Matching of a target transverse speed of sound within a set of crystals of space group Imm2

Among 9 crystals of space group Imm2, the one with a transverse speed of sound of 1.695 km/s, within 0.070 km/s, is sought. The transverse speed of sound is calculated for one candidate at a time with SevenNet-0+D3(BJ) in SevenNet.

The mean nearest-neighbour distance of each candidate, known from earlier calculations, is listed in the following table.

```
candidate	mean nearest-neighbour distance (Å)
Be2HgSeS2	2.19
Hf2SiGeO8	1.87
Al2InSb3	2.69
Mg2HgSeS2	2.49
Al5Sb4As	2.58
Ti2SiGeO8	1.84
Al2InP3	2.39
ZnCd2O3	2.07
Mg5SeS4	2.45
```

Candidates were chosen with reference to earlier results for crystals of space group Imm2, which show that a larger mean nearest-neighbour distance mostly goes with a lower transverse speed of sound.

The first candidate is Al5Sb4As, for which a transverse speed of sound of 2.155 km/s is obtained. This result is too high, so a crystal with a larger mean nearest-neighbour distance is taken next: Al2InSb3, with a mean nearest-neighbour distance of 2.69 Å. It gives 1.743 km/s. As this value lies within the tolerance of the target, the search among the crystals was concluded with this candidate.